The task is to find, among 11 crystals that contain phosphorus, a crystal with a longitudinal speed of sound of 4.76 km/s, to within 0.20 km/s. Each candidate is calculated separately with LDA in VASP 6.6.1. Earlier calculations give the volume per atom for every candidate. These values are collected in the following table.

```
candidate    structure  volume per atom (Å³)
Ga3SbAsP          Imm2                23.024
GaB2PN2          I-4m2                 9.354
In4PN3           P-43m                17.244
Al4Sb2AsP          I-4                24.727
GaP        zinc blende                19.626
InP        zinc blende                24.812
Al3As2P          I-4m2                21.680
Al3AsP2          I-4m2                20.902
GaInP2           P-4m2                22.123
AlP        zinc blende                20.158
BP         zinc blende                11.380
```

Among crystals that contain phosphorus, a larger volume per atom has mostly gone with a lower longitudinal speed of sound in earlier results. The search uses this to choose candidates.

1. Starting with GaB2PN2, we get 10.11 km/s.
2. This is too high, so the next candidate has a larger volume per atom: Al3As2P, with 21.680 Å³. It gives 6.40 km/s.
3. The value is too high. Al4Sb2AsP, with a larger volume per atom of 24.727 Å³, comes next and gives 5.50 km/s.
4. We need a lower value and therefore a larger volume per atom. The next candidate, InP (24.812 Å³), yields 4.88 km/s.

The search ends with this crystal, which meets the target after four runs.